**Tuning the mean nearest-neighbour distance of PbTiO3 (P4mm) by strain along [001] under uniaxial stress**

At which strain along [001] under uniaxial stress does the mean nearest-neighbour distance of PbTiO3 (P4mm) equal 1.9873 Å, within 0.0006 Å? The question is answered by PBEsol calculations in Quantum ESPRESSO. Results may be obtained at -1.5, 0, +1.5 and +3 %, but not at intermediate or other settings.

The search begins at -1.5 %, where the result is 1.9954 Å. At the limit of the range the value obtained was higher than required. The search therefore moves inward to +1.5 %, for which the calculation gives 1.9873 Å. The target of 1.9873 Å is reached at +1.5 %, with a value of 1.9873 Å. This completes the search after two runs.